## Tuning the density of ReWSe2S2 (P-6m2) by pressure

This memo records a search for the pressure at which ReWSe2S2 (P-6m2) reaches a density of 8.8 g/cm³, give or take 0.1 g/cm³. All runs use PBE+D3(BJ) in GPAW 26.7.0. Only the following settings can be run: 0, 2, 4 and 6 GPa.

At 4 GPa the result is 9.4 g/cm³. The value so far is too high. Since pressure raises the density, I moved to 0 GPa, which gave 8.8 g/cm³. This is close enough to the target of 8.8 g/cm³, and the search ends after two runs.